### Searching crystals that contain zinc for a target band gap

Which of 9 crystals that contain zinc has a band gap of 5.7 eV, within 0.1 eV? This is found by calculations with LC-ωPBE in VASP, one candidate at a time. A separate method, r2SCAN, was used earlier to relax the structures.

The candidates are listed below, with their known mean atomic mass.

```
candidate    structure  mean atomic mass (u)
ZnGa2O4         spinel                 38.40
ZnHg3Te4         P-43m                147.19
Zn2TeS             R3m                 72.60
HgZnTe2          P-4m2                130.29
Zn5Te4Se            Cm                 91.63
ZnTe       zinc blende                 96.49
ZnSnP2           P-4m2                 61.51
ZnSiP2           P-4m2                 38.85
Zn3HgTe4         P-43m                113.39
```

For crystals that contain zinc, earlier results indicate that a higher mean atomic mass mostly goes with a smaller band gap. The candidates are chosen with this in mind.

1. The first candidate is ZnSiP2. Its band gap comes out as 6.1 eV.
2. The result is too high. A higher mean atomic mass is therefore sought. ZnSnP2 is chosen (61.51 u), and it gives 5.7 eV.

This crystal is accordingly the one looked for, and no further crystals are examined.